In this example, the strain along [100] under uniaxial stress is sought at which the density of NbW7 (P-4m2) reaches 17.65 g/cm³, within 0.01 g/cm³. The question is answered by calculations with PBEsol in CP2K. Calculations can be run only at the following settings: -0.8, 0, +0.8 and +1.6 %.

First, the calculation is run at 0 %, giving 17.73 g/cm³.
So far the result is too high. It is known that stretching a crystal usually lowers its density. Accordingly, +0.8 % is tried next, and 17.65 g/cm³ is obtained.
The target is therefore met within the tolerance, and the search ends here after two runs.